Screening crystals of space group P4/mmm for a target heat capacity at 300 K

This workflow searches 13 crystals of space group P4/mmm for a heat capacity at 300 K of 20.60 J/(K·mol of atoms), accepting results within 0.20 J/(K·mol of atoms). Each candidate is calculated in turn with PBEsol in VASP 6.6.1. Each candidate's mean atomic mass has already been determined and is shown in the following table.

| candidate | mean atomic mass (u) |
|---|---|
| Mg4SiPb | 55 |
| TaAl3 | 65 |
| SrCa2BiN | 78 |
| MgZnO2 | 30 |
| CaCdO2 | 46 |
| Al2RuOs | 86 |
| CuRu | 82 |
| Co2NiSi3 | 43 |
| Mg2AuRh | 87 |
| TaRh2Ir | 145 |
| CoNiSi4 | 38 |
| La2SeS | 97 |
| HfTiC2 | 63 |

Earlier results for crystals of space group P4/mmm show that those with a higher mean atomic mass mostly have a higher heat capacity at 300 K, and this guides the choice of the next candidate.

1. First, Co2NiSi3 is calculated, giving 23.64 J/(K·mol of atoms).
2. Since the value is too high, MgZnO2 is tried next because of its lower mean atomic mass of 30 u. Its result is 20.57 J/(K·mol of atoms).

That matches the target within the tolerance, and the search stops.